**Screening crystals that contain gallium by band gap**

The question: which of 12 crystals that contain gallium has a band gap of 3.14 eV, within 0.08 eV? We calculate the band gap with rVV10 in VASP, one candidate at a time. For the structures, we relied on a prior relaxation with r2SCAN.

We start from the known mean atomic mass of each candidate:

| candidate | mean atomic mass (u) |
|---|---|
| Sc2AlGaO6 (P-6m2) | 28 |
| Al2GaIn2N5 (R3m) | 42 |
| Zr10AlGaSn6 (P-31m) | 96 |
| BaGa5 (P6/mmm) | 81 |
| GaCuO2 (R-3m) | 41 |
| GaInCdO4 (R3m) | 52 |
| Al2GaIn2P5 (R3m) | 51 |
| Ga4AsP3 (P3m1) | 56 |
| Ga3AlAs4 (Amm2) | 67 |
| MgGaInO4 (R3m) | 39 |
| Zr5GaSn3 (P6_3/mcm) | 98 |
| Al2GaIn2Sb5 (R3m) | 96 |

The choice is guided by earlier results for crystals that contain gallium, in which those with a higher mean atomic mass mostly have a smaller band gap.

We begin with GaInCdO4, which gives 0.70 eV. Since the result is below the target, we pick Sc2AlGaO6, with a lower mean atomic mass of 28 u. Result: 3.15 eV. Close enough to 3.14 eV. This crystal is the one we were after.